Which of 10 crystals of space group Cmcm that contain aluminium has a Young's modulus of 67.6 GPa, within 8.0 GPa? The Young's modulus is calculated with PET-OMat-S in UPET, one candidate at a time. For each candidate the mean nearest-neighbour distance is already known from earlier calculations:

```
candidate,mean nearest-neighbour distance (Å)
Li2Al,2.70
AlSb,2.79
AlFeCo2,2.45
AlCoRu,2.50
HfTi2AlN,2.26
Al2Ru,2.59
TiAlAg2,2.81
ThAl4Co,2.58
Ta2AlC3,2.17
ThAl,2.92
```

For crystals of space group Cmcm that contain aluminium, earlier results show that mean nearest-neighbour distance and Young's modulus mostly move in opposite directions: a larger mean nearest-neighbour distance usually means a lower Young's modulus. The choice follows from this. The search starts with Al2Ru, which gives 219.2 GPa. The result is above the target. We therefore turn to a crystal with a larger mean nearest-neighbour distance, namely ThAl (2.92 Å), and obtain 70.2 GPa. The search is therefore complete after two runs, and this crystal is the answer.